Exercise: at which biaxial strain in the (110) plane does the volume per atom of Cd2SeS (P-4m2) reach 28.41 Å³, within 0.03 Å³? Calculations with MACE-MPA-0 in MACE 0.3.16 answer this. The search is restricted to -1.5, 0, +1.5 and +3 %, since no other settings can be run.

The first run, at 0 %, gives 28.21 Å³. So far the result is too low, and stretching a crystal usually gives it more volume. This points to +3 %, which gives 28.52 Å³.

A linear estimate gives about +1.9 %. The nearest setting that can be run is +1.5 %. It gives 28.40 Å³. Close enough to 28.41 Å³, within the tolerance. Done.